### Biaxial strain in the (001) plane and the band gap of HfNF (P-1)

The task is to find the biaxial strain in the (001) plane that brings the band gap of HfNF (P-1) to 2.840 eV. A deviation of up to 0.006 eV is accepted. We use PBE in VASP. Only the settings -1, 0, +1 and +2 % are available for runs.

The first run, at 0 %, gives 2.936 eV. This value is too high. With only one run, the direction is open. A second run at +2 % gives 2.837 eV. The value falls within the tolerance. The search took two runs in all.